For CdGeAs2 (I-42d) I look for the strain along [110] under uniaxial stress that brings the uniaxial stress to -1.008 GPa, give or take 0.200 GPa, using SCAN in VASP. Runs are possible at -3, -1.5, +1.5 and +3 % only, so I have to work with those points.

Run 1, at -3 %, gives -2.507 GPa. The value so far is too low. Since more stretching needs more tensile stress, I moved to +1.5 %, which gives 1.169 GPa. From a straight line through the last two runs the target should lie at about -1.2 %. At -1.5 %, the closest I can use, I get -1.128 GPa. That is inside the tolerance, and I need no further runs.